### Adjustment of the biaxial strain in the (0001) plane to reach a chosen density for HfCrSb2 (P-3m1)

Target: a density of 9.22 g/cm³ for HfCrSb2 (P-3m1), within 0.01 g/cm³. The setting varied is biaxial strain in the (0001) plane, and each run is carried out with LDA in SIESTA. The workflow supports runs at the following settings only: -1, 0, +1 and +2 %.

At 0 %, the initial run yields 9.30 g/cm³. Because stretching a crystal usually lowers its density and the current value is too high, the workflow selects +2 % as the next setting. It returns 9.22 g/cm³. As this falls within the tolerance, the search is complete after two runs.